## Finding the right strain along [010] under uniaxial stress for a target density of Ge4SN4O (Cm)

For Ge4SN4O (Cm), which strain along [010] under uniaxial stress brings the density to 4.427 g/cm³, give or take 0.006 g/cm³? We find out by running SevenNet-0 in SevenNet. Keep in mind that the runs are limited to -2, -1, 0, +1 and +2 %.

We start at 0 % and get 4.365 g/cm³. The current value is too low. From physics, stretching a crystal usually lowers its density, so the search moves on to -1 %. The result is 4.394 g/cm³. The last two runs, joined by a straight line, point to roughly -2.1 %. We take -2 %, the nearest option, which gives 4.424 g/cm³. This is within the tolerance, and no further runs are needed.